The question for InCo3PbS2 (R-3m) is this: at which biaxial strain in the (0001) plane does its volume per atom come to 15.76 Å³, within 0.05 Å³? Calculations with PET-OMat-S in UPET will tell us. We should keep in mind that runs are possible only at -4.5, -3, -1.5 and 0 %.

Our first run is made at 0 % and returns 16.46 Å³.

So far the result is too high. Physics tells us that stretching a crystal usually gives it more volume, and following that hint we move to −3 %, where the value comes out at 15.76 Å³. The result therefore lies close enough to the target of 15.76 Å³, and we stop after two runs.